Selecting a crystal with a target minimum direct gap from crystals with the cubic perovskite structure

Calculations with HSE06@PBE in GPAW are used to search 9 crystals with the cubic perovskite structure for one whose minimum direct gap comes to 5.45 eV, allowing a deviation of 0.20 eV, with one candidate calculated at a time. The crystal structures used in these calculations had previously been relaxed with r2SCAN. The mean atomic mass of each candidate is already known and is listed in the table below.

```
candidate,mean atomic mass (u)
HfGeO3,59.82
TlGeI3,131.54
CsCaF3,46.00
NaGeI3,95.26
CsCaBr3,82.54
YAlO3,32.78
KNbO3,36.00
LaAlO3,42.78
CsCdBr3,97.01
```

Previous results for crystals with the cubic perovskite structure suggest an opposing trend: where the mean atomic mass is higher, the minimum direct gap is mostly smaller, and the search draws on this.

Starting with HfGeO3, the calculation gives a minimum direct gap of 3.03 eV. Since this is too low, a crystal with a lower mean atomic mass is taken next: YAlO3, with a mean atomic mass of 32.78 u, which gives 5.38 eV. This crystal thus meets the target of 5.45 eV, which concludes the search.